For SiGe (wurtzite), we vary the strain along [11-20] under uniaxial stress and calculate the maximum zone-centre phonon frequency without LO shift with PW91 in GPAW until it meets 410.6 cm⁻¹, within 0.1 cm⁻¹. Our setup supports runs at -4.5, -3, -1.5 and 0 % only.

The first run, at 0 %, gives 399.2 cm⁻¹.

The first run uses a setting at the end of the available range and gives a value that is too low. Only settings on one side remain, so the next run uses -1.5 %, which gives 405.2 cm⁻¹.

A linear estimate from the last two runs puts the target near -2.9 %. We run at -3 %, the closest available setting, and obtain 410.6 cm⁻¹.

The result matches the target of 410.6 cm⁻¹ within the tolerance, and the search stops after three runs.